### Picking a crystal by density among crystals that contain tungsten

Which of 11 crystals that contain tungsten has a density of 17.38 g/cm³, within 0.40 g/cm³? The density is calculated with LDA in VASP, one candidate at a time. The mean atomic mass of each candidate is already known and is listed below:

```
candidate,structure,mean atomic mass (u)
VWO5,Amm2,44.97
NbW3S8,P-6m2,75.08
W2B,I4/mcm,126.16
WMo3,P2/m,117.92
Rh2W,Cmcm,129.89
NbW2,I4/mmm,153.53
AlW,Cmme,105.41
WTeSe3O3,Cmm2,74.54
TiNiWMo,F-43m,96.59
CoNiW2,Pmmm,121.33
WMo3N2,Imm2,83.28
```

To pick the next candidate, we use a trend seen in earlier results for crystals that contain tungsten: a higher mean atomic mass mostly comes with a higher density. The search begins with WMo3N2, whose density is 11.77 g/cm³. Since the result is too low, we pick a crystal with a higher mean atomic mass, namely W2B (126.16 u), and get 17.45 g/cm³. Since the result lies within the tolerance, the search is over and this crystal is the one sought.